Among 11 crystals that contain nitrogen, we look for one with a minimum direct gap of 5.6 eV ± 0.1 eV. Candidates are calculated one by one with LAK in VASP 6.6.1.

For all candidates, the mean atomic mass is already available:

```
candidate  structure  mean atomic mass (u)
AlSbN2        Pmc2_1                    44
Si3N4         P6_3/m                    20
MgGeN2         I-42d                    31
Y2ScN3          Immm                    44
InAlN2          P3m1                    42
Li4BrN          R-3m                    20
Sn3N4          Fd-3m                    59
Ca3BiN         Pm-3m                    69
LaHfNO2         Pmma                    73
InBN2           P3m1                    38
YAlN2          P-6m2                    36
```

Earlier results for crystals that contain nitrogen show that those with a higher mean atomic mass mostly have a smaller minimum direct gap. This guides the choice.

The first candidate is Y2ScN3. Its minimum direct gap comes out as 1.2 eV. Since the value is too low, the next candidate has a lower mean atomic mass: Si3N4, with 20 u. Result: 5.6 eV. This crystal meets the target 5.6 eV, and the search ends.